### Setting share of Ge replaced by Al so that Hf2Ge (I4/mcm) has the wanted volume per atom

Which share of Ge replaced by Al gives Hf2Ge (I4/mcm) a volume per atom of 18.949 Å³, within 0.050 Å³? Each run is a PBEsol calculation in VASP. The available settings are 0, 25, 50, 75 and 100 %, and no runs can be made at other values.

Initial setting 100 % gives 19.750 Å³.

With the first run at one end of the range and its value too high, there is only one direction left to search. 75 % comes next and yields 19.474 Å³.

From a linear estimate, the target lies at about 27 %. Running the nearest setting, 25 %: 18.956 Å³.

This meets the target within the tolerance, and no further runs are needed.